It was to be found at which strain along [0001] under uniaxial stress the transverse strain of Al2GaInO6 (R3) comes to 0.503 %, within 0.050 %. For this, calculations were run with PBEsol in VASP. Runs can only be carried out at the following settings: -2.4, -1.2, +1.2 and +2.4 %.

The first run, at +2.4 %, gave -0.453 %. Because the result so far was too low and a crystal that is stretched in one direction usually shrinks across it, +1.2 % was chosen next. It gave -0.231 %. A straight line through the last two runs reaches the target at about -2.8 %. The nearest available setting, -2.4 %, was run next and gave 0.489 %. This lies within the tolerance, and the search was stopped after three runs.